## The density of states near the Fermi level of crystals of space group P4/mmm that contain nickel and the choice of a candidate

One at a time, candidates from 15 crystals of space group P4/mmm that contain nickel are calculated with LAK in VASP until one shows a density of states near the Fermi level of 0.631 states/eV per atom, within 0.030 states/eV per atom. The geometries come from an earlier relaxation with PBE. The mean atomic mass of each candidate is already known and is listed below.

| candidate | mean atomic mass (u) |
|---|---|
| Co3NiRu4 | 80 |
| FeNiAu2 | 127 |
| Ni4AgAuSn2 | 97 |
| FeNiIr2 | 125 |
| AlNi6Ru | 60 |
| Al2NiRh | 54 |
| BeFeNi2 | 46 |
| CoNiSi4 | 38 |
| FeNiPt2 | 126 |
| MgAlNi6C2 | 43 |
| NiPd | 83 |
| La2AlNiO6 | 46 |
| Ni2SiGe | 55 |
| Y2NiSiO6 | 36 |
| NiPt | 127 |

For crystals of space group P4/mmm that contain nickel, previous results indicate that the density of states near the Fermi level is mostly higher where the mean atomic mass is higher. The search uses this to select candidates. The search starts with BeFeNi2, which gives 0.399 states/eV per atom. This is too low, so a crystal with a higher mean atomic mass comes next: Co3NiRu4, with a mean atomic mass of 80 u. It gives 0.764 states/eV per atom. A straight line through the last two results puts the target at a mean atomic mass of about 68 u. Among the crystals left, AlNi6Ru comes nearest, with 60 u, and it gives 0.466 states/eV per atom. Across three runs, the search narrowed the mean atomic mass of the wanted crystal to the interval from 60 u to 80 u, as the results and the guiding rule require. The candidate list holds no untried crystal in that interval, and the search ends without a result. The closest value obtained was that of Co3NiRu4, 0.764 states/eV per atom.